The question is at which biaxial strain in the (0001) plane the volume per atom of Cu3SeS2 (P-6m2) reaches 17.28 Å³, within 0.06 Å³. We answer it with PBEsol calculations in VASP. Keep in mind that the calculations are available at -4.5, -3, -1.5 and 0 % and at no other settings.

Starting at −1.5 %, we obtain 16.91 Å³.
At this point the result is too low. It is known that stretching a crystal usually gives it more volume. Following that, the next run uses 0 %, and the value there is 17.30 Å³.
That meets the target within the tolerance, which ends the search after two runs.